**Search among crystals that contain bismuth for a given maximum zone-centre phonon frequency without LO shift**

We search 12 crystals that contain bismuth for a maximum zone-centre phonon frequency without LO shift of 262.72 cm⁻¹, within 20.00 cm⁻¹. One candidate is calculated at a time, with MACE-MPA-0+D3(BJ) in MACE 0.3.16. Earlier calculations give the bulk modulus of every candidate. The values are listed below.

```
candidate	structure	bulk modulus (GPa)
Ca2TaBiO6	C2/m	139
LiBiO3	R-3c	114
AlFeBi2O6	R3	110
BiSbTe2	P3m1	40
Bi4As2Se3	P-3m1	43
Bi4Sb2Se3	P-3m1	41
BiSb3Te4Se2	Cm	34
Bi2Se3	R-3m	38
Zr4BiSb3O14	R-3m	168
Bi4TeSe4O	Cm	25
Ga2In2Bi3As	R3m	49
CsZr2BiO6	P4/mmm	156
```

The choice follows a trend seen in earlier results for crystals that contain bismuth. When the bulk modulus is higher, the maximum zone-centre phonon frequency without LO shift is mostly higher too. The search begins with LiBiO3, which gives 653.79 cm⁻¹. This is too high. So a crystal with a lower bulk modulus is next: BiSb3Te4Se2, with 34 GPa. It gives 178.65 cm⁻¹. Linear estimate: a bulk modulus of about 48 GPa. Nearest remaining candidate: Ga2In2Bi3As (49 GPa). Result: 196.20 cm⁻¹. A straight line through the last two results points to a bulk modulus of about 106 GPa. So AlFeBi2O6, with 110 GPa, is next. This gives 609.09 cm⁻¹. The search ends without a match. Based on the results so far and the search rule, the wanted crystal should have a bulk modulus between 49 GPa and 110 GPa. No untried candidate has a bulk modulus in that range. The closest result was for Ga2In2Bi3As, with 196.20 cm⁻¹.